**Target elastic constant C11: a search through crystals of space group P31m**

Target: an elastic constant C11 of 342.16 GPa, within 10.00 GPa. Candidates: 10 crystals of space group P31m. Each is calculated in turn with PET-MAD-S 1.6 in UPET 0.3.1.

Input data: the mean nearest-neighbour distance of each candidate, from earlier calculations.

```
candidate,mean nearest-neighbour distance (Å)
TaNbC,2.1797
Ga6SbAs5,2.4719
Al2Ga3InN6,1.9301
ScIn5N6,2.1387
HfMoC,2.1744
Al5GaP6,2.3676
Mg3TeS2,2.5028
Si2GeSn,2.4316
AlMoC,2.0684
Al5GaAs6,2.4572
```

For crystals of space group P31m, earlier results link the mean nearest-neighbour distance to the elastic constant C11. A larger mean nearest-neighbour distance mostly means a lower elastic constant C11. Candidates are chosen accordingly.

ScIn5N6 is calculated first. It gives 214.94 GPa. The last result is too low. A crystal with a smaller mean nearest-neighbour distance is next. This is Al2Ga3InN6, with a mean nearest-neighbour distance of 1.9301 Å. It gives 342.81 GPa. This crystal matches the target of 342.16 GPa. The search is complete after two runs.